This page records a search for the biaxial strain in the plane normal to [001] at which the shortest interatomic distance of AgInTe2 (chalcopyrite) comes to 2.746 Å, with a tolerance of 0.001 Å. All runs use PBEsol in the unnamed plane-wave code. Only the settings -3, -1.5, -0.75 and 0 % are available for runs.

The first run, at -0.75 %, gives 2.740 Å. So far the result is too low, and we know that stretching a crystal usually moves its atoms apart. That points to 0 % as the next setting. It gives 2.746 Å. That is within the tolerance, and the search is complete.